Finding the share of Pb replaced by Cd that gives PbS (rock salt) a wanted maximum zone-centre vibration frequency

At which share of Pb replaced by Cd does the maximum zone-centre vibration frequency of PbS (rock salt) reach 231.6 cm⁻¹, within 8.0 cm⁻¹? We answer this with HSE06 calculations in the unnamed code. Keep in mind that runs can be done at 0, 25, 50, 75 and 100 % and nowhere in between.

The search begins at 0 %, which gives 99.2 cm⁻¹. The first result, taken at an end of the range, was too low. That leaves settings on one side only, so we go on with 50 %, which yields 171.3 cm⁻¹. A linear estimate from the last two runs points to about 92 %, so we run at 100 %, the closest setting, and get 252.6 cm⁻¹. Since the target falls between the runs at 50 % and 100 %, the next run is at 75 %, in between: 214.9 cm⁻¹. The target 231.6 cm⁻¹ falls between the results of the neighbouring settings 75 % and 100 %. Both are outside the tolerance, so no setting succeeds. The nearest is 75 % with 214.9 cm⁻¹, and a line through both results crosses the target at roughly 86 %.

The runs described above appear below in the same order as they were made.

\begin{tabular}{lr}
\hline
share replaced (\%) & max. vibration at Γ (cm⁻¹) \\
\hline
0 & 99.2 \\
50 & 171.3 \\
100 & 252.6 \\
75 & 214.9 \\
\hline
\end{tabular}